At which thickness of a film with (11-20) faces does the band gap of CdS (wurtzite) reach 1.710 eV, within 0.030 eV? Calculations with PBE in GPAW 26.7.0 are used to find out. Runs can be done only at 4.2, 6.3, 8.4 and 10.5 Å, and at no other settings.

First up is 6.3 Å, giving 1.988 eV.

That is above the target, and a single run does not show which way to move, so a second run is made at 10.5 Å. It gives 1.707 eV.

That falls within tolerance, which finishes the search in two runs.